Goal: a minimum direct gap of 2.82 eV (within 0.01 eV) for MgZnSn2O6 (R3), to be reached by adjusting the biaxial strain in the (0001) plane. All runs used r2SCAN+D3(BJ) in the unnamed plane-wave code. The calculations started from structures already relaxed with PBEsol. We could run the calculations at -1.5, -0.75, 0, +0.75 and +1.5 %, and at no other settings.

A first calculation at 0 % gave 2.76 eV. Too low. With only one point the direction was not known, so a second run followed at -1.5 %, giving 2.87 eV. Fitting a straight line to the last two runs gave about -0.82 %. The closest setting on hand, -0.75 %, was run next and gave 2.82 eV. The search ended here, since the result was inside the tolerance. Total: three runs.